The task is to find the number of layers at which GaSe (P6_3/mmc) has an electron affinity of 4.042 eV, give or take 0.010 eV. We use PBE+D4 in VASP 6.6.1 and try one setting after another. Before these calculations, the crystal structures had already been relaxed with a different method, PBE+D3(BJ). Only 1, 2, 3 and 4 layers are available as settings for the runs, and any answer must be chosen from among them.

A first run at 2 layers gives us 3.935 eV. The value falls short of the target, but we need a second point to see the trend. At 1 layer we obtain 3.776 eV.

The direction of the last step was wrong, so we switch to the other side with a run at 3 layers. This yields 4.005 eV. We moved the right way, but the target has not been reached yet. The next run, further on at 4 layers, gives 4.038 eV. With 4.038 eV at 4 layers, we have reached the target of 4.042 eV. The search took four runs.